Which of 12 crystals that contain tantalum reaches a volume per atom of 16.8 Å³, within 0.1 Å³? We compute candidates one by one using optB86b-vdW in VASP.

We already have the mean atomic mass of each candidate, listed here:

```
candidate          mean atomic mass (u)
TaNb4N5 (C2/m)                     62.3
ZrTi2TaSi4 (Pmmm)                  60.0
TaAlCN (P3m1)                      58.5
TaWMo2 (P2/m)                     139.2
Ta2Nb2AsP3 (C2)                    89.4
TaRu (CsCl type)                  141.0
TaW3 (Cu3Au type)                 183.1
HfTiTa2Si8 (P2)                    67.7
Ta2CoRu (P4/mmm)                  130.5
TaMo3 (P4/mmm)                    117.2
TaNbC (P-3m1)                      95.3
Ta2O5 (Cmmm)                       63.1
```

Earlier results for crystals that contain tantalum show that those with a higher mean atomic mass mostly have a larger volume per atom. This guides the choice of candidates.

We start with TaNbC and get 13.9 Å³. Below target, so a higher mean atomic mass is next: TaW3 (183.1 u) gives 16.8 Å³. This crystal is the one the search looks for, so it stops here.